### Screening of zinc-doped crystals that contain nitrogen for substitution energy

Calculations with PET-OMAD-S in UPET 0.3.1, made for one candidate at a time, are used to identify which of 13 zinc-doped crystals that contain nitrogen has a substitution energy of 1.9 eV, within 0.1 eV.

The following table lists the change in volume per atom of each candidate, known from earlier calculations.

<table>
<tr><th>candidate</th><th>crystal structure</th><th>defect</th><th>change in volume (%)</th></tr>
<tr><td>Al2GaInN4</td><td>R3m</td><td>Zn-doped, cell of 32 atoms</td><td>-1.937</td></tr>
<tr><td>Al2In4PN5</td><td>Cm</td><td>Zn-doped, cell of 24 atoms</td><td>0.378</td></tr>
<tr><td>GaIn3N4</td><td>P-43m</td><td>Zn-doped, cell of 32 atoms</td><td>0.400</td></tr>
<tr><td>Sc4Al2GaInN8</td><td>P2/m</td><td>Zn-doped, cell of 32 atoms</td><td>1.853</td></tr>
<tr><td>Ga4InN5</td><td>R3m</td><td>Zn-doped, cell of 30 atoms</td><td>0.255</td></tr>
<tr><td>Sc3Ga2InN6</td><td>Cm</td><td>Zn-doped, cell of 24 atoms</td><td>0.386</td></tr>
<tr><td>AlGa2As2N</td><td>Imm2</td><td>Zn-doped, cell of 30 atoms</td><td>-0.189</td></tr>
<tr><td>Ga6P5N</td><td>Cm</td><td>Zn-doped, cell of 36 atoms</td><td>-0.228</td></tr>
<tr><td>Ti2AlN</td><td>P6_3/mmc</td><td>Zn-doped, cell of 32 atoms</td><td>-0.125</td></tr>
<tr><td>Sc2Al2InN5</td><td>R3m</td><td>Zn-doped, cell of 40 atoms</td><td>-1.130</td></tr>
<tr><td>Sc3InN4</td><td>R-3m</td><td>Zn-doped, cell of 32 atoms</td><td>-1.181</td></tr>
<tr><td>AlB4PN4</td><td>R3m</td><td>Zn-doped, cell of 40 atoms</td><td>1.888</td></tr>
<tr><td>AlGaPN</td><td>Pmm2</td><td>Zn-doped, cell of 32 atoms</td><td>-0.360</td></tr>
</table>

Earlier results for zinc-doped crystals that contain nitrogen show that those with a larger change in volume per atom mostly have a higher substitution energy, and this guides the choice.

First in line is Zn-doped AlB4PN4. Its calculated substitution energy is 3.3 eV.

The value is above the target. Moving to a smaller change in volume per atom, the search turns to Zn-doped Sc3Ga2InN6 (0.386 %), which gives 1.3 eV.

According to a linear estimate from the last two results, the target corresponds to a change in volume per atom of about 0.837 %. The nearest remaining candidate is Zn-doped GaIn3N4, at 0.400 %, which yields 1.9 eV.

This crystal is therefore the one sought, and the search ends.